# Searching crystals that contain molybdenum for a chosen product of resistivity and mean free path

Which of 10 crystals that contain molybdenum has a product of resistivity and mean free path of 5.401 ×10⁻¹⁶ Ω m², within 0.600 ×10⁻¹⁶ Ω m²? The product of resistivity and mean free path is calculated with PBEsol in the unnamed plane-wave code, one candidate at a time. For each candidate, the Fermi velocity comes from earlier calculations. They are listed below.

```json
[
  {"candidate": "HfMoCO", "structure": "P3m1", "mean Fermi velocity (×10⁵ m/s)": 2.4},
  {"candidate": "Co2RuMo", "structure": "P4/mmm", "mean Fermi velocity (×10⁵ m/s)": 3.3},
  {"candidate": "AlRu2Mo", "structure": "P4/mmm", "mean Fermi velocity (×10⁵ m/s)": 3.8},
  {"candidate": "ZrNbMo2", "structure": "Heusler", "mean Fermi velocity (×10⁵ m/s)": 5.6},
  {"candidate": "WMoC2", "structure": "P-6m2", "mean Fermi velocity (×10⁵ m/s)": 5.5},
  {"candidate": "MoSiC2", "structure": "R3m", "mean Fermi velocity (×10⁵ m/s)": 3.1},
  {"candidate": "TaMoCN", "structure": "P4/mmm", "mean Fermi velocity (×10⁵ m/s)": 6.5},
  {"candidate": "NbVMo", "structure": "I4mm", "mean Fermi velocity (×10⁵ m/s)": 4.6},
  {"candidate": "Mo2BAs", "structure": "P-6m2", "mean Fermi velocity (×10⁵ m/s)": 4.3},
  {"candidate": "Ti2RuMo", "structure": "P4/mmm", "mean Fermi velocity (×10⁵ m/s)": 4.9}
]
```

For crystals that contain molybdenum, the Fermi velocity and the product of resistivity and mean free path tend to move in opposite directions. Earlier results show that a higher Fermi velocity mostly means a smaller product of resistivity and mean free path. The search follows that hint.

We start with Ti2RuMo. The calculation gives 6.768 ×10⁻¹⁶ Ω m². That is too high, so the next candidate should have a higher Fermi velocity. The choice is WMoC2, whose Fermi velocity is 5.5 ×10⁵ m/s. It gives 19.462 ×10⁻¹⁶ Ω m². The guide misleads here. The result for WMoC2 moved away from the target, showing that the Fermi velocity is not everything. We keep going. As the value exceeds the target, the next candidate is chosen with a higher Fermi velocity. This is TaMoCN (6.5 ×10⁵ m/s), which yields 5.391 ×10⁻¹⁶ Ω m². It lies within the tolerance, so this is the crystal that was sought. The search took three runs.